The task is to find the strain along [110] under uniaxial stress that brings the density of SnC (zinc blende) to 6.77 g/cm³, within 0.01 g/cm³, using PET-MAD-S 1.6 in UPET. Before guessing, remember that the setting can only be -1.6, -0.8, 0, +0.8 and +1.6 %, because those are the runs we are able to do.

First we try 0 %, which gives 6.74 g/cm³.

So far the result is too low. We know that stretching a crystal usually lowers its density. That points us to -0.8 %, which comes out at 6.77 g/cm³. So we are within the tolerance of the target and can stop here.